The question considered is which of 10 crystals of space group Cmmm that contain oxygen reaches a volume per atom of 10.32 Å³, with a tolerance of 0.10 Å³. The volume per atom is computed candidate by candidate, with LDA in VASP 6.6.1.

For every candidate, the mean atomic mass is available in advance, as shown here.

```json
[
  {"candidate": "AlMoO4", "mean atomic mass (u)": 31},
  {"candidate": "HfV2WO8", "mean atomic mass (u)": 49},
  {"candidate": "Hf2TiWO8", "mean atomic mass (u)": 60},
  {"candidate": "NaSrTa2O6", "mean atomic mass (u)": 57},
  {"candidate": "InMoO4", "mean atomic mass (u)": 46},
  {"candidate": "GaMoO4", "mean atomic mass (u)": 38},
  {"candidate": "BaCu3O4", "mean atomic mass (u)": 49},
  {"candidate": "TiSiO4", "mean atomic mass (u)": 23},
  {"candidate": "ZrHfO4", "mean atomic mass (u)": 56},
  {"candidate": "LiLa4AuO8", "mean atomic mass (u)": 63}
]
```

The choice of candidate is guided by earlier results for crystals of space group Cmmm that contain oxygen: where the mean atomic mass is higher, the volume per atom is mostly larger as well.

The search starts with LiLa4AuO8, which gives 13.23 Å³. To bring the result down, a crystal with a lower mean atomic mass is chosen, namely GaMoO4 at 38 u, and it yields 10.19 Å³. Too low, so the search moves to a higher mean atomic mass. InMoO4, with 46 u, gives 11.74 Å³. The search ended without a match. Taken together, the results so far and the search rule place the wanted crystal at a mean atomic mass between 38 u and 46 u, but none of the untried candidates falls in that range. The closest result was that of GaMoO4, at 10.19 Å³.